Finding a crystal with a given volume per atom among crystals of space group P4/mmm

The aim is to find, among 9 crystals of space group P4/mmm, one with a volume per atom of 11.25 Å³, within a tolerance of 1.00 Å³. The calculations use PBE in VASP and are done one candidate at a time.

Before the search, we already know the mean atomic mass of each candidate, as listed below.

```
candidate  mean atomic mass (u)
Al5Ni3Cu2                  43.8
W2SeO9                     49.2
Co3NiCu4                   61.2
NbAlCo2                    59.4
Ti2ZnNi                    55.0
LiCuBr2                    57.6
CsSrBrCl2                  74.3
CsTlI2Br                  134.2
LaYCr2O6                   42.8
```

For crystals of space group P4/mmm, earlier results suggest that a higher mean atomic mass usually comes with a larger volume per atom, and the search follows this.

The first candidate is NbAlCo2, whose volume per atom comes out at 12.85 Å³.

Since the result exceeds the target, the next choice is LiCuBr2, whose mean atomic mass of 57.6 u is lower. It yields 20.20 Å³.

The rule of thumb fails for LiCuBr2, whose result lies further from the target. So the mean atomic mass is not the only thing that counts. We continue the search. Since the result exceeds the target, the next choice is LaYCr2O6, whose mean atomic mass of 42.8 u is lower. It yields 11.49 Å³.

The search therefore ends with this crystal.